Finding the share of Y replaced by In at which YCuO2 (R-3m) reaches a set maximum zone-centre vibration frequency

The task is to find the share of Y replaced by In at which YCuO2 (R-3m) has a maximum zone-centre vibration frequency of 675.01 cm⁻¹, to within 0.90 cm⁻¹. I use PBEsol in VASP 6.6.1 for the runs. Only the following settings can be used for a run: 0, 33.3, 66.7 and 100 %.

The first run, at 33.3 %, gives 664.57 cm⁻¹. Since the result is too low and one point does not show the direction, I add a run at 0 %. It yields 674.59 cm⁻¹. The search is complete after two runs, as the result falls within the tolerance.